The aim is to find the thickness of a film with (100) faces at which the mean nearest-neighbour distance of SrSnP (P4/nmm) reaches 2.6305 Å, within 0.0020 Å. This is determined by calculations with PBEsol in GPAW. The set of admissible settings is restricted to 4.3, 6.5, 8.6 and 10.8 Å.

An initial calculation at 8.6 Å yields 2.6237 Å. The value falls short of the target, but one run alone does not indicate the direction of change. A second calculation at 6.5 Å gives 2.6203 Å. The direction of the last step was wrong. A run at 10.8 Å, on the opposite side, yields 2.6319 Å. This value agrees with the target of 2.6305 Å within the tolerance, so no further run is required.

The runs described above are listed below in the order in which they were performed.

```
thickness (Å)	mean nearest-neighbour distance (Å)
8.6	2.6237
6.5	2.6203
10.8	2.6319
```